## Search among crystals that contain boron for a crystal with a specified shear modulus

From 14 crystals that contain boron, a crystal with a shear modulus of 162.2 GPa, within 5.0 GPa, was sought. Each candidate was calculated individually with PET-OMat-S+D3(BJ) in UPET.

Earlier calculations had given the volume per atom of every candidate. These values are collected in the following table.

\begin{tabular}{lrr}
\hline
candidate & structure & volume per atom (Å³) \\
\hline
Al2Ga2BP5 & R3m & 18.44 \\
In3BN4 & Cmc2\_1 & 12.42 \\
Al5B2P7 & Imm2 & 17.42 \\
Ga2B3PN4 & Imm2 & 9.04 \\
In2BAs2P & I-4m2 & 22.02 \\
In2BN3 & Cmc2\_1 & 11.44 \\
ScInB2S6 & R-3 & 19.00 \\
B6SbP5 & P31m & 12.32 \\
Ga2B2Sb2AsP & Pm & 19.71 \\
AlInBN3 & P2\_1 & 9.92 \\
GaBAsN & Amm2 & 16.53 \\
BP & R-3m & 11.46 \\
Al3B2SbAs4 & Cm & 20.04 \\
LiGeBSe4 & I-4 & 21.93 \\
\hline
\end{tabular}

For crystals that contain boron, previous results indicated that a larger volume per atom was mostly accompanied by a lower shear modulus. This trend was used to choose the next candidate.

1. The initial candidate, BP, gave a shear modulus of 155.6 GPa.
2. The result was too low, so a crystal with a smaller volume per atom was chosen next: In2BN3, with a volume per atom of 11.44 Å³. It gave 92.4 GPa.
3. The result for In2BN3 moved away from the target, against the rule of thumb, so the volume per atom did not determine the outcome by itself. The search continued. As the last result was too low, the search moved to a smaller volume per atom and took Ga2B3PN4 (9.04 Å³), giving 160.2 GPa.

This crystal met the requirement, and the search ended after three runs.